Crystals of 5 elements screened for a given effective electron mass

Calculations with PBEsol in CP2K were run one candidate at a time to find which of 14 crystals of 5 elements had an effective electron mass of 0.126 mₑ, within 0.020 mₑ.

The table below gives the minimum direct gap for each candidate, taken from calculations made earlier.

```
candidate              minimum direct gap (eV)
KPTeH2O3 (Cm)                            2.844
LaTiAlSnO6 (F-43m)                       2.126
AlGaIn2S5O (Cm)                          0.673
BaAlBO3F2 (P-62c)                        6.358
BaSrHfTiO6 (P4_2/mmc)                    2.342
Li2ZnSiSe2S2 (C2)                        2.194
BaSrZrHfO6 (P4/nmm)                      3.338
ZrHfGeSnO8 (Pm)                          1.673
ZnAu2SiSe2S2 (C2)                        0.683
RbPTeH2O3 (Cm)                           2.707
ZnCu2SiSe2S2 (C2)                        0.608
Sc2AlGaS5O (Cm)                          0.648
ZnAg2SiSe2S2 (C2)                        0.697
KLaTaBiO6 (P4mm)                         1.616
```

For crystals of 5 elements, earlier results had shown that the minimum direct gap and the effective electron mass mostly rose together, with a larger minimum direct gap giving a larger effective electron mass. We relied on this when choosing. The calculation for the first candidate, Sc2AlGaS5O, gave 0.454 mₑ. Because the last result was too high, ZnCu2SiSe2S2, with a smaller minimum direct gap of 0.608 eV, was calculated next and gave 0.116 mₑ. This was the crystal we had been looking for, and the search ended there.